The search concerns which of 11 crystals of four elements has a minimum optical phonon frequency of 81 cm⁻¹ to within 1 cm⁻¹. Candidates are evaluated one by one using LDA in CP2K.

Earlier calculations provide the bulk modulus of every candidate, and these values are collected below.

| candidate | bulk modulus (GPa) |
|---|---|
| AlSbTe2Se (R3m) | 38.7 |
| Al2InAsP2 (P3m1) | 76.9 |
| GeSnBi2Te5 (R3m) | 37.0 |
| AlGa2InSb4 (Pm) | 53.6 |
| Ca6GeSnO2 (P4/mmm) | 64.9 |
| AlB3P2N2 (P-6m2) | 78.7 |
| ScZnInO4 (R3m) | 169.3 |
| Al3Ga3SbAs5 (P3m1) | 69.4 |
| In3SbAsP (P3m1) | 56.7 |
| Al2InBiAs2 (P3m1) | 54.4 |
| Ga4TeSe2S (P3m1) | 32.5 |

The choice of candidates is guided by earlier results for crystals of four elements, in which those with a higher bulk modulus mostly show a higher minimum optical phonon frequency.

1. Calculation of the first candidate, GeSnBi2Te5, gives 27 cm⁻¹.
2. The value falls short of the target, so a candidate with a higher bulk modulus is chosen. For ScZnInO4 (169.3 GPa), 81 cm⁻¹ is obtained.

ScZnInO4 gives 81 cm⁻¹ and thus meets the target, so no further candidates are calculated after two runs.